### Looking through films with (11-20) faces for a suitable work function

Using GPAW 26.7.0 with PBEsol, the work function is calculated for one candidate at a time, to find which of 15 films with (11-20) faces has a value of 3.3 eV, within 0.1 eV.

For each candidate, the mean nearest-neighbour distance has been calculated before, and the values are given in the table below.

```json
[
  {"candidate": "Ba2Ag2CS(11-20)", "crystal structure": "P-6m2", "film": "6.4 Å", "mean nearest-neighbour distance (Å)": 2.56},
  {"candidate": "SrGe2(11-20)", "crystal structure": "CdI2 type", "film": "4.1 Å", "mean nearest-neighbour distance (Å)": 2.73},
  {"candidate": "V2C(11-20)", "crystal structure": "CdI2 type", "film": "4.3 Å", "mean nearest-neighbour distance (Å)": 1.95},
  {"candidate": "SrAlGa(11-20)", "crystal structure": "P-6m2", "film": "4.4 Å", "mean nearest-neighbour distance (Å)": 2.72},
  {"candidate": "Ti(11-20)", "crystal structure": "hcp", "film": "8.7 Å", "mean nearest-neighbour distance (Å)": 2.74},
  {"candidate": "AlGeP(11-20)", "crystal structure": "P3m1", "film": "5.9 Å", "mean nearest-neighbour distance (Å)": 2.36},
  {"candidate": "SrLa(11-20)", "crystal structure": "WC type", "film": "15.4 Å", "mean nearest-neighbour distance (Å)": 3.53},
  {"candidate": "NbMoB4(11-20)", "crystal structure": "P6/mmm", "film": "6.2 Å", "mean nearest-neighbour distance (Å)": 1.94},
  {"candidate": "AlB2(11-20)", "crystal structure": "P6/mmm", "film": "10.5 Å", "mean nearest-neighbour distance (Å)": 1.91},
  {"candidate": "NiAs(11-20)", "crystal structure": "–", "film": "7 Å, Ni at the surface", "mean nearest-neighbour distance (Å)": 2.33},
  {"candidate": "KAgMo2C2(11-20)", "crystal structure": "P-6m2", "film": "6.2 Å", "mean nearest-neighbour distance (Å)": 2.24},
  {"candidate": "PtTe2(11-20)", "crystal structure": "CdI2 type", "film": "8.1 Å", "mean nearest-neighbour distance (Å)": 2.61},
  {"candidate": "Li3GaIn(11-20)", "crystal structure": "R3m", "film": "4.5 Å", "mean nearest-neighbour distance (Å)": 2.71},
  {"candidate": "Mn2Co2SiGe(11-20)", "crystal structure": "P-6m2", "film": "6.0 Å", "mean nearest-neighbour distance (Å)": 2.37},
  {"candidate": "Ta2AlC(11-20)", "crystal structure": "R-3m", "film": "6.2 Å", "mean nearest-neighbour distance (Å)": 2.28}
]
```

Earlier results for films with (11-20) faces show that those with a larger mean nearest-neighbour distance mostly have a lower value of the work function. This was used to guide the choice of candidates.

1. NbMoB4(11-20) is calculated first, with a result of 5.0 eV.
2. Since the result is above the target, a crystal with a larger mean nearest-neighbour distance is chosen next. This is Ti(11-20), whose mean nearest-neighbour distance is 2.74 Å, and it gives 3.3 eV.

The result is within the tolerance, which means this crystal is the answer, found after two runs.